At which pressure does the mean nearest-neighbour distance of K2Sr8Si3S5 (Fmm2) reach 2.860 Å, within 0.001 Å? Calculations with PBE in VASP can answer this. Runs were possible at a fixed set of settings only. These were 0, 0.5, 1 and 1.5 GPa.

The search begins at 0 GPa, with a result of 2.866 Å. The current value is too high. Here the physics helps, since pressure usually brings the atoms closer together. The next setting is therefore 0.5 GPa. It gives 2.860 Å. This is close enough to the target of 2.860 Å. The search stops after two runs.